We're looking among 14 crystals of space group Pn-3m for one with a density of 4.4 g/cm³, to within 0.2 g/cm³. We work through them one by one, using PET-MAD-S 1.6 in UPET.

The table below gives the mean atomic mass for all candidates, known in advance.

| candidate | mean atomic mass (u) |
|---|---|
| Cd2HF3 | 47.14 |
| Zn3Sb2 | 87.93 |
| Ag2O | 77.25 |
| Cd2H3F | 41.14 |
| Hg2O | 139.06 |
| Cu2S | 53.05 |
| Ag2S | 82.60 |
| Mg3P2 | 26.97 |
| In2O | 81.88 |
| Sn3Bi2 | 154.82 |
| Mg3BeC2 | 17.66 |
| SiC2N4 | 15.45 |
| Zn3P2 | 51.62 |
| Hg2S | 144.41 |

Earlier results for crystals of space group Pn-3m show that those with a higher mean atomic mass mostly have a higher density. We can use that to guide the choice.

The first candidate is Mg3BeC2, which gives 2.5 g/cm³. Since the result is below the target, we pick Cu2S with its higher mean atomic mass of 53.05 u. That gives 4.4 g/cm³. We can stop here. Cu2S has 4.4 g/cm³, which meets the target of 4.4 g/cm³, after two runs.